**Locating a required maximum zone-centre phonon frequency without LO shift among crystals that contain lanthanum**

This search aims to identify, among 11 crystals that contain lanthanum, one whose maximum zone-centre phonon frequency without LO shift equals 696.4 cm⁻¹ within 20.0 cm⁻¹. The maximum zone-centre phonon frequency without LO shift of each candidate is computed individually with PBE in Quantum ESPRESSO.

The following table gives, for each candidate, the volume per atom taken from earlier calculations.

| candidate | volume per atom (Å³) |
|---|---|
| LaAsO3 (P2_1/m) | 14.59 |
| LaSc2 (cubic Laves) | 30.52 |
| La2MgTiO6 (R-3) | 12.41 |
| LaLuAl2O6 (R32) | 10.61 |
| LaSb (rock salt) | 35.08 |
| LaScO3 (P3m1) | 14.14 |
| LaH3 (Fm-3m) | 10.80 |
| LaAgTeO (P3m1) | 26.40 |
| LaMg3 (Fm-3m) | 26.48 |
| LaIn3 (Cu3Au type) | 27.60 |
| LaSe (rock salt) | 28.46 |

Earlier results show a trend for crystals that contain lanthanum: those with a larger volume per atom mostly have a lower maximum zone-centre phonon frequency without LO shift. Candidates are chosen with this in mind.

The first candidate is LaLuAl2O6, with a calculated maximum zone-centre phonon frequency without LO shift of 733.0 cm⁻¹. The result lies above the target. Moving to a larger volume per atom, the next candidate is La2MgTiO6 (12.41 Å³), which gives 692.7 cm⁻¹. The crystal thus meets the target of 696.4 cm⁻¹, and the search concludes.